Using Quantum ESPRESSO 7.5 with PBE, we search for the thickness of a film with (11-20) faces that gives FeCo (WC type) a surface energy of 2.091 J/m², accepting any result within 0.001 J/m² of this value. Within the present set of calculations, the setting can take only the values 5, 6.2, 7.5 and 8.7 Å, and values in between are not accessible.

We begin at 7.5 Å, where the calculation yields 2.027 J/m².

This value is too low, and since a single run does not show which way to go, a second run is made at 6.2 Å. It gives 2.091 J/m². That is close enough to the target, so the search stops at this point, having taken two runs.